A wanted maximum zone-centre phonon frequency without LO shift among crystals that contain oxygen: search notes

Question: which of the 13 crystals that contain oxygen has a maximum zone-centre phonon frequency without LO shift of 785.8 cm⁻¹, within 20.0 cm⁻¹? I calculate the maximum zone-centre phonon frequency without LO shift with PET-OMAD-S in UPET, one candidate at a time.

For each candidate the mean nearest-neighbour distance is already known from earlier calculations, as follows.

```
candidate,structure,mean nearest-neighbour distance (Å)
LaScO3,P-6m2,2.20
TiO2,P2_1/c,1.91
WSnO5,Pmn2_1,1.89
ZnHgO2,R3m,2.01
VAlO4,I-4m2,1.86
NaInO2,R-3m,2.27
Ga2O3,R-3c,1.93
TaInO4,P2/c,1.97
LaAgW2O8,C2/m,1.92
Ta3VO10,Amm2,1.82
Li2NbVO6,R3,1.84
MgW2O6,P-31m,1.99
KYO2,R-3m,2.41
```

Among crystals that contain oxygen, a larger mean nearest-neighbour distance has mostly gone with a lower maximum zone-centre phonon frequency without LO shift in earlier results, so I let the mean nearest-neighbour distance guide my choice.

Run 1 is WSnO5, giving 960.4 cm⁻¹. Too high. I switch to a larger mean nearest-neighbour distance, choosing ZnHgO2 at 2.01 Å: 544.3 cm⁻¹. A straight line through the last two results puts the target at a mean nearest-neighbour distance of about 1.94 Å. Of the candidates left, Ga2O3 is nearest (1.93 Å), and it gives 665.1 cm⁻¹. Too low. I switch to a smaller mean nearest-neighbour distance, choosing TiO2 at 1.91 Å: 772.6 cm⁻¹. It matches 785.8 cm⁻¹ within the tolerance, so this is the crystal I wanted.